### Finding the share of O replaced by S that gives LaCO (C2/m) a chosen band gap

For LaCO (C2/m), the share of O replaced by S is varied until the band gap reaches 2.8 eV within 0.1 eV, with each run calculated by RS-DDH+SOC in the unnamed code. The calculations used crystal structures that had been relaxed beforehand with r2SCAN. At settings other than 0, 25, 50, 75 and 100 %, no runs could be done.

We start at 0 %, which gives 5.0 eV. With the first run at the limit of the range and its value too high, only the settings on the far side were left to try. 50 % came next and gave 3.7 eV. A linear estimate based on the last two runs points to about 85 %. We therefore run at 75 %, the closest available setting, and obtain 3.3 eV. The value approached the target but did not reach it, so 100 % is tried next and gives 2.8 eV. This meets the target within the tolerance, which ended the search.

The following table gives every run from this section in the order of calculation.

\begin{tabular}{lr}
\hline
share replaced (\%) & band gap (eV) \\
\hline
0 & 5.0 \\
50 & 3.7 \\
75 & 3.3 \\
100 & 2.8 \\
\hline
\end{tabular}